### Screening of crystals that contain tin for a wanted elastic constant C12

To identify which of 13 crystals that contain tin reaches an elastic constant C12 of 18 GPa, within 4 GPa, the candidates are calculated in turn with MACE-MPA-0 in MACE. Values of the volume per atom, obtained in earlier calculations, are given for each candidate in the following table.

```
candidate           volume per atom (Å³)
Co3Ag5PdSn3 (P3m1)                  17.0
CoNiSn4 (P4/nmm)                    20.2
HgSn3Se4 (R-3m)                     26.7
CdSnAsP (R3m)                       27.9
Ca8ZnSnO10 (R-3m)                   14.0
Si7SnC8 (P3m1)                      11.2
Cu3Ag3Sn2 (R-3m)                    17.1
NaSn3 (Cu3Au type)                  26.6
ZrTiSnPbO6 (R3m)                    14.1
RbSn2As3O12 (R-3)                   15.5
Ta4SnPbC4 (P3m1)                    16.7
Mg4TiSnO8 (F-43m)                   11.3
SrMnSn2 (I4/mmm)                    28.6
```

Among crystals that contain tin, a lower elastic constant C12 is mostly seen where the volume per atom is larger, according to earlier results. This guides the selection.

An elastic constant C12 of 82 GPa is obtained for the first candidate, Ca8ZnSnO10.

As the value is too high, NaSn3 is calculated next, its volume per atom being larger at 26.6 Å³. The result is 35 GPa.

Too high a value is obtained, so the search moves to a larger volume per atom. For SrMnSn2, with 28.6 Å³, the result is 21 GPa.

The target is met by this crystal, so no further candidates are examined.